Setting the Fermi velocity of AlFe3 (Fm-3m) by biaxial strain in the (111) plane

For AlFe3 (Fm-3m), I searched for the biaxial strain in the (111) plane that gives a Fermi velocity of 2.252 ×10⁵ m/s, within 0.010 ×10⁵ m/s. The runs used PBEsol in FLEUR. Any run would have to use one of -2, -1, 0, +1 and +2 %.

At 0 %, the first result is 2.349 ×10⁵ m/s.

That lies above the target. A second run at +2 % was needed to find the direction. It gives 2.408 ×10⁵ m/s.

The result moved away from the target. The next run, at −2 % on the other side, gives 2.153 ×10⁵ m/s.

The results at −2 % and 0 % bracket the target. The next run was at −1 %, in between, and gives 2.257 ×10⁵ m/s.

This is close enough to 2.252 ×10⁵ m/s. The search ends after four runs.